This entry searches 14 films with (100) faces for an ionisation energy of 8.3 eV within 0.1 eV. Each candidate is calculated in turn with PBE in Quantum ESPRESSO.

Earlier calculations provide the mean nearest-neighbour distance for all candidates, as shown here.

```
candidate       crystal structure                    film  mean nearest-neighbour distance (Å)
NbVO5(100)                 Pmn2_1                   5.6 Å                                 1.73
CsPbBr3(100)               I4/mcm                   4.2 Å                                 3.08
In3SbP2(100)                I-4m2                   8.8 Å                                 2.61
SnPb4SeS4(100)               I4mm                   8.5 Å                                 2.76
Al4N3F3(100)                   C2                  12.3 Å                                 1.87
Mg5ZnO6(100)                 C2/m                  13.6 Å                                 2.08
Ga5As2P3(100)               I-4m2                   5.9 Å                                 2.40
Zr3Se2O4(100)                   –  7 Å, Se at the surface                                 2.18
ScIn2N3(100)               Cmc2_1                   5.3 Å                                 2.08
Al2O3(100)                   C2/m                  11.6 Å                                 1.80
LiAg3Cl4(100)                C2/m                  12.8 Å                                 2.53
SiO2(100)                  C222_1                   4.4 Å                                 1.64
BaSn2PbO6(100)              I-42m                   8.8 Å                                 2.15
AlGaO3(100)                  C2/m                   5.9 Å                                 1.86
```

In earlier results for films with (100) faces, those whose mean nearest-neighbour distance is larger mostly have a lower ionisation energy. The selection follows this rule, restricted to films with (100) faces.

The first candidate is ScIn2N3(100), with an ionisation energy of 5.1 eV. Below target, so a smaller mean nearest-neighbour distance is needed. SiO2(100), at 1.64 Å, gives 8.3 eV. The search stops here, since this crystal meets the target. Total: two runs.